The search covers 12 crystals that contain scandium, with a target maximum zone-centre phonon frequency without LO shift of 471.90 cm⁻¹ and a tolerance of 10.00 cm⁻¹. The maximum zone-centre phonon frequency without LO shift of one candidate at a time is calculated with PBE in Quantum ESPRESSO 7.5. Values of bulk modulus for all candidates are available from previous calculations:

| candidate | bulk modulus (GPa) |
|---|---|
| LiScF4 (R-3m) | 63.0 |
| Sc2AlN3 (I4/mmm) | 202.9 |
| ScRu3C (Pm-3m) | 238.7 |
| YSc2N3 (P-3m1) | 182.5 |
| RbMgScN2 (P-4m2) | 45.6 |
| Sc4AlN5 (I4/mmm) | 201.0 |
| NaScF4 (R-3m) | 60.6 |
| ScAl2In3N6 (P31m) | 144.2 |
| ScTaO4 (Cmmm) | 187.6 |
| RbScCdN2 (P-4m2) | 44.9 |
| Sc5AlN6 (C2/m) | 203.0 |
| Sc4InN5 (I4/mmm) | 186.2 |

The choice of candidates follows a trend seen in earlier results for crystals that contain scandium, where a higher bulk modulus mostly goes with a higher maximum zone-centre phonon frequency without LO shift. The search starts with YSc2N3, which gives 605.14 cm⁻¹. Too high. Moving to a lower bulk modulus, the next candidate is LiScF4 (63.0 GPa), with a result of 477.55 cm⁻¹. This matches the target within the tolerance, so this crystal is the one sought.